Finding the biaxial strain in the (111) plane that gives Li2AuSn (F-43m) a chosen in-plane stress

In this search, the setting that changes is the biaxial strain in the (111) plane, and the goal is an in-plane stress of 1.578 GPa for Li2AuSn (F-43m), within 0.300 GPa. All runs use rev-vdW-DF2 in CP2K. It helps to keep in mind that the calculations cover just -2.4, -1.2, +1.2 and +2.4 %, and nothing beyond these settings.

At −2.4 %, the starting point, the result is −3.319 GPa.

With the current result too low, physics offers a clear hint: more stretching needs more tensile stress. Following that hint, the search moves to +1.2 %, which gives 1.557 GPa. That result lies within the tolerance, and the search ends here, after two runs.